We look for the biaxial strain in the (001) plane at which NbIr2BiS8 (Pmn2_1) has an in-plane stress of -1.946 GPa, within 0.400 GPa. The runs use PBE+D3(BJ) in the unnamed plane-wave code. The available settings are -2, -1, +1 and +2 %. No other settings can be run.

At +2 %, the first run gives 3.392 GPa. So far the result is too high. We know that more stretching needs more tensile stress. This points to +1 %, which gives 1.859 GPa. The last step went the right way but not far enough. The next run, at -1 %, gives -2.006 GPa. The result meets the tolerance. We stop here. An interpolation between runs puts exactly -1.946 GPa at about -0.97 %.

The following table gives every run in sequence.

```
strain (%),in-plane stress (GPa)
2,3.392
1,1.859
-1,-2.006
```